Candidates from crystals that contain lutetium for a required formation energy

Which of 16 crystals that contain lutetium has a formation energy of -2.90 eV/atom, within 0.10 eV/atom? The formation energy is calculated with PET-MAD-S 1.6 in UPET, one candidate at a time.

From previous calculations, the mean nearest-neighbour distance of each candidate is as follows.

| candidate | mean nearest-neighbour distance (Å) |
|---|---|
| LuYZnOs (F-43m) | 2.958 |
| Li2LuBiS4 (C2/m) | 2.690 |
| LuCuPF (R3m) | 2.269 |
| LuTa2BiSe8 (Cm) | 2.548 |
| LuYCuOs (F-43m) | 2.926 |
| Lu2ScIn9 (P-3m1) | 3.179 |
| Lu3TlC (Pm-3m) | 2.569 |
| LuScAsP (I-4m2) | 2.719 |
| LuYB4C4 (P4/m) | 1.744 |
| LuIn3 (Cu3Au type) | 3.213 |
| LuYCl5F (I4mm) | 2.425 |
| Na3LuF6 (P2_1/c) | 2.161 |
| LuAuGe (P6_3mc) | 2.704 |
| Lu2ScGa9 (P-3m1) | 2.893 |
| LuYAuOs (F-43m) | 2.990 |
| Lu3AlC (Pm-3m) | 2.541 |

Past results for crystals that contain lutetium: where the mean nearest-neighbour distance is larger, the formation energy is mostly higher too. Choosing candidates on that basis.

First candidate: Na3LuF6, formation energy -3.55 eV/atom.

Going to a larger mean nearest-neighbour distance because the value is too low: LuYCl5F, mean nearest-neighbour distance 2.425 Å, result -2.84 eV/atom.

This is the crystal sought (target -2.90 eV/atom). Search stopped after two runs.